**Finding the share of Al replaced by Ga that gives ScAl2InN4 (Imma) a target density**

The question is at which share of Al replaced by Ga the density of ScAl2InN4 (Imma) reaches 6.744 g/cm³, within 0.060 g/cm³. I approached it with PET-MAD-S 1.6 calculations in UPET 0.3.1. The available settings are limited to 0, 25, 50, 75 and 100 %, so the answer has to be taken from among these.

At 0 %, the calculation gives 5.575 g/cm³. Since the starting point was an extreme setting and the result was too low, the search can only move in one direction. The next candidate is 25 %, and it yields 5.932 g/cm³. Linearly, the target would be reached at about 82 %. The nearest setting available is 75 %, and it yields 6.620 g/cm³. Going further in the same direction, at 100 %, the result was 6.944 g/cm³. The target of 6.744 g/cm³ falls between the results obtained at the neighbouring settings 75 % and 100 %. Neither is within the tolerance, so no setting is found. The closest result is the one for 75 %, namely 6.620 g/cm³. A linear estimate between the two points gives about 85 %.